Which of 11 crystals of three elements has a band gap of 1.669 eV, within 0.080 eV? The band gap is calculated with PBE in GPAW, one candidate at a time. Geometries come from a prior relaxation with PBEsol.

The table gives the mean atomic mass, already known, for every candidate.

| candidate | mean atomic mass (u) |
|---|---|
| Rb2PdCl4 (P4/mmm) | 59.9 |
| LaCu2Ge2 (I4/mmm) | 82.3 |
| Ta2Pt6Si (P-6) | 173.4 |
| BaTiO3 (C222_1) | 46.6 |
| MgSiP2 (I-42d) | 28.6 |
| WSnO5 (Pmn2_1) | 54.6 |
| Fe2Co3Pd3 (P4mm) | 76.0 |
| Si3Ge3N8 (P-6) | 29.6 |
| TaTeS (F-43m) | 113.5 |
| CoAsS (P2_13) | 55.3 |
| Pd3Pt5Si8 (Pm) | 95.0 |

In earlier results for crystals of three elements, the band gap is mostly smaller where the mean atomic mass is higher. Candidates are chosen accordingly.

For TaTeS, the first candidate, the band gap is 0.000 eV.

Since the value is too low, the search moves to a lower mean atomic mass: BaTiO3 (46.6 u), giving 2.032 eV.

A linear estimate from the last two results places the target near a mean atomic mass of 58.6 u. The closest remaining candidate is Rb2PdCl4, at 59.9 u, giving 1.678 eV.

The value falls inside the tolerance, so the search stops with this crystal.